### Finding the uniaxial strain along x that gives SiO2 (rutile) a target pressure

For SiO2 (rutile), we look for the uniaxial strain along x that gives a pressure of -7.7 GPa within 0.3 GPa, using LDA calculations in the unnamed plane-wave code. The setup permits runs at +0.6, +1.2, +1.8, +2.4 and +3 %. No intermediate or further settings enter the calculation.

We start at +1.8 % and obtain -4.9 GPa.
So far the value is too high. We know that stretching a crystal lowers the pressure in it. The next run therefore uses +2.4 % and returns -6.4 GPa.
Drawing a straight line through the last two results, we expect the target at about +2.92 %. The run at +3 %, the nearest setting, yields -7.9 GPa.
This lies within the tolerance, and the search ends after three runs.